At what biaxial strain in the (0001) plane does the minimum direct gap of CuSbPCl (P3m1) come to 0.866 eV, to within 0.005 eV? I looked for it with r2SCAN+D3(BJ), run in GPAW 26.7.0. The crystal structures had been relaxed beforehand with PBE+D3(BJ), a different method from the one used here. I can only run it at -2.25, -1.5, -0.75 and 0 %.

At -0.75 %, the first result is 0.949 eV. That lies above the target. A second run at -2.25 % was needed to find the direction. It gives 0.868 eV. This is close enough to 0.866 eV. The search ends after two runs.